We look for the shear strain between [11-20] and [0001] that brings the mean nearest-neighbour distance of RbYS2 (R-3m) to 2.8494 Å, allowing a deviation of 0.0010 Å. The runs are PBEsol calculations carried out in Quantum ESPRESSO 7.5. Calculations are available only at 0, +1.2, +2.4 and +3.6 %, so the answer has to be chosen from among these settings.

We begin at +1.2 % and obtain 2.8676 Å. That lies above the target. To learn which way to move, we add a run at +3.6 %, which gives 2.8487 Å.

That is the answer: +3.6 %, with a value of 2.8487 Å, meets the target of 2.8494 Å, found after two runs. An interpolation between the runs puts exactly 2.8494 Å at roughly +3.51 %.